Our goal is a crystal with a formation energy of −1.533 eV/atom, within 0.070 eV/atom, among 16 crystals that contain bromine. With PBE+D3 in CP2K 2026.2, we calculate one candidate at a time until we find one. The following table shows the mean nearest-neighbour distance for each candidate, as obtained in earlier calculations.

```
candidate             mean nearest-neighbour distance (Å)
Cu2SeBr (R3m)                                      2.3638
LiBrO3 (R3m)                                       1.7717
Mg4SbBr2N (I-4m2)                                  2.4823
Ag2IBr (Imm2)                                      2.9034
CdBr2 (R-3m)                                       2.8056
Cs3RbBr2Cl2 (I4/mmm)                               3.5631
CsRbBr2 (R-3m)                                     3.6033
AlAuBr4 (R-3m)                                     2.7329
Cs2GeSnBr6 (P4/mmm)                                3.0520
Ca4SbBr2N (I-4m2)                                  2.7159
MgCuPBr (P4/mmm)                                   2.6050
Cs2IBr (P4/mmm)                                    3.9136
Cs2GeSnBr3Cl3 (Pmmm)                               2.9758
Cd4SbBr2N (I-4m2)                                  2.6123
BiSbSe2Br2 (P2_1/m)                                2.8234
Cs2Pb2I3Br2Cl (Fmmm)                               3.2569
```

We can guide the search with a trend seen in earlier results for crystals that contain bromine: where the mean nearest-neighbour distance is larger, the formation energy is mostly lower. Our first choice is Ag2IBr. Its formation energy is −0.450 eV/atom. The result lies above the target. Following the rule of thumb, we pick a crystal whose mean nearest-neighbour distance is larger, namely CsRbBr2 (3.6033 Å), and obtain −2.050 eV/atom. A straight line through the last two results puts the target at a mean nearest-neighbour distance of about 3.3771 Å. Nearest remaining: Cs2Pb2I3Br2Cl (3.2569 Å), which gives −1.488 eV/atom. This matches the target of −1.533 eV/atom, so the search stops after three runs.